The task was to find the pressure at which the volume per atom of InAs (zinc blende) reached 27.4 Å³, within 0.1 Å³. This was answered with calculations using GFN1-xTB in tblite. Calculations were possible only at 0, 1.5, 3 and 4.5 GPa, so the search was restricted to these settings.

The search began with a run at 0 GPa and a result of 28.2 Å³.
The value at that point was too high. Since pressure lowers the volume per atom, the next run used 3 GPa, which gave 26.8 Å³.
A linear estimate from the last two runs put the target at about 1.7 GPa, so we ran at 1.5 GPa, the closest setting available. It gave 27.4 Å³.
This was within the tolerance, and the search ended there.

The table below lists all runs described above, in the order in which they were made.

| pressure (GPa) | volume per atom (Å³) |
|---|---|
| 0 | 28.2 |
| 3 | 26.8 |
| 1.5 | 27.4 |